# Finding the shear strain between [110] and [001] at which TiTaRu2 (P4/mmm) reaches a given mean nearest-neighbour distance

For TiTaRu2 (P4/mmm), the mean nearest-neighbour distance depends on the shear strain between [110] and [001]. Using PBE in CP2K, we search for the shear strain between [110] and [001] that gives 2.6858 Å, within 0.0020 Å. Consider only 0, +1.5, +3 and +4.5 %, since runs at any other setting are not possible here.

The first run, at +4.5 %, gives 2.6718 Å. The first value is too low, and it was obtained at an end of the range. Only one direction is left. Setting +1.5 % gives 2.6988 Å.

Drawing a straight line through the last two results puts the target near +2.9 %. The closest setting available is +3 %. It gives 2.6853 Å. This lies within the tolerance, and the search ends.

All runs are tabulated below in the order performed.

| strain (%) | mean nearest-neighbour distance (Å) |
|---|---|
| 4.5 | 2.6718 |
| 1.5 | 2.6988 |
| 3 | 2.6853 |